Which strain along [0001] under uniaxial stress gives NaLiNbSbS6 (R3) a volume per atom of 24.62 Å³, within 0.05 Å³? To find out, we calculate the volume per atom with PET-OMAD-S in UPET at several settings. We can carry out runs at 0, +1.5, +3 and +4.5 % and at no other settings.

We begin at 0 % and obtain 24.32 Å³. So far the value is too low. Physics gives a clear hint here: stretching a crystal usually gives it more volume. Following that hint, we move to +1.5 % and obtain 24.65 Å³. This is within the tolerance, and the search ends here after two runs.